Selecting among crystals that contain lanthanum by volume per atom

Which of 13 crystals that contain lanthanum has a volume per atom of 14.538 Å³, within 0.600 Å³? To answer this, the candidates are calculated one at a time with PBEsol in SIESTA.

The mean atomic mass is already known for all candidates. It is given in the table below.

\begin{tabular}{lr}
\hline
candidate & mean atomic mass (u) \\
\hline
NaLi2LaBi2 (P-3m1) & 99.0 \\
La2HfPbO6 (P4/mmm) & 76.0 \\
LaScTaNbO8 (P2) & 48.8 \\
LaCu2 (P6/mmm) & 88.7 \\
LaH3 (Fm-3m) & 35.5 \\
LaAl2BiO6 (R32) & 49.8 \\
LaAlGe (I4\_1md) & 79.5 \\
LaAl3Cu (I4mm) & 56.7 \\
LaHfN2 (P4/mmm) & 86.4 \\
La4B2N2O3 (Cm) & 59.4 \\
LaRu2SbO6 (R3) & 55.9 \\
La2TeS (P4/mmm) & 109.4 \\
La3Ag3AuSn4 (Cm) & 128.4 \\
\hline
\end{tabular}

Earlier results for crystals that contain lanthanum show that those with a higher mean atomic mass mostly have a larger volume per atom. This guides the choice. La2TeS is the first candidate. Its volume per atom is 29.201 Å³. Since this is too high, LaScTaNbO8 is chosen next. Its mean atomic mass, 48.8 u, is lower. It gives 12.543 Å³. On a straight line through the last two points, the target lies at a mean atomic mass of about 56.1 u. LaRu2SbO6, with 55.9 u, is nearest among those left. Its result is 11.915 Å³. The value for LaRu2SbO6 does not follow the rule of thumb. It moved away from the target. Other factors besides the mean atomic mass matter. The search continues. Since the value is too low, the next candidate should have a higher mean atomic mass. For La4B2N2O3 (59.4 u), the result is 14.307 Å³. This is the crystal that was looked for. The search ends here.